The search covers 11 crystals that contain lanthanum and looks for a formation energy of -2.8814 eV/atom, allowing 0.1000 eV/atom. Candidates are calculated singly with r2SCAN, using the unnamed plane-wave code.

The table below lists the mean nearest-neighbour distance of each candidate, as known from earlier calculations.

\begin{tabular}{lr}
\hline
candidate & mean nearest-neighbour distance (Å) \\
\hline
La2Ag2Si3O10 (I4/mmm) & 1.910 \\
LaAlO3 (P3m1) & 2.027 \\
La7Rh3 (P6\_3mc) & 2.888 \\
LaZrNO2 (Pmma) & 2.158 \\
La2YAl3O9 (P4/mmm) & 2.021 \\
CaLa2SiO6 (R-3) & 1.972 \\
LaGa2BiO6 (I-42m) & 2.067 \\
LaMg2Ge2 (P-3m1) & 2.815 \\
La2Ni2Sn (P4/mbm) & 2.783 \\
CsLaZrHfO6 (Amm2) & 2.210 \\
LaFeSi (P4/nmm) & 2.541 \\
\hline
\end{tabular}

Earlier results for crystals that contain lanthanum indicate that a larger mean nearest-neighbour distance mostly goes with a higher formation energy, and the workflow uses this to choose among the candidates.

1. Starting the search, CaLa2SiO6 is calculated first and gives -3.4121 eV/atom.
2. With the last result too low, LaZrNO2 is chosen next for its larger mean nearest-neighbour distance of 2.158 Å. Its calculation gives -2.9197 eV/atom.

With this value the crystal meets the requirement, and no further candidates need to be calculated.